Let us find, among 10 crystals of three elements, one whose net spin moment per atom is 0.38 μB within 0.06 μB. We calculate the candidates one by one with r2SCAN in VASP. All crystal structures were first relaxed with PBEsol, and the calculations were then done on those structures.

Earlier calculations give the density of states near the Fermi level for each candidate, as listed here.

```
candidate	structure	DOS within 0.2 eV of the Fermi level (states/eV per atom)
Fe3Co4Pd	Pm	0.697
Sr2RhO4	I4/mmm	0.298
GaFe2Co	Heusler	0.638
ZnCuO2	P-4m2	0.395
MnCo4Ni3	P-4m2	0.670
MnNiSe2	R-3m	0.760
Co3IrRu	I4mm	1.021
AlCoAu	P3m1	0.372
YFeS3	cubic perovskite	0.596
Co3Sn2S2	R-3m	0.299
```

For crystals of three elements, earlier results show the density of states near the Fermi level and the net spin moment per atom mostly rising together, so a higher density of states near the Fermi level suggests a larger net spin moment per atom. That guides our choice. Starting with MnNiSe2, we get 1.39 μB. Since the result exceeds the target, the next candidate has a lower density of states near the Fermi level. This is ZnCuO2 (0.395 states/eV per atom), which gives 0.25 μB. Being below the target, the result points to a higher density of states near the Fermi level. For YFeS3 (density of states near the Fermi level 0.596 states/eV per atom), the calculation gave 0.61 μB. At this point the exercise has a clear outcome. Following the rule, the wanted crystal should have a density of states near the Fermi level from 0.395 states/eV per atom to 0.596 states/eV per atom, but no untried candidate lies in that interval. Of the crystals we did compute, ZnCuO2 came nearest, with 0.25 μB. In all, the search took three runs.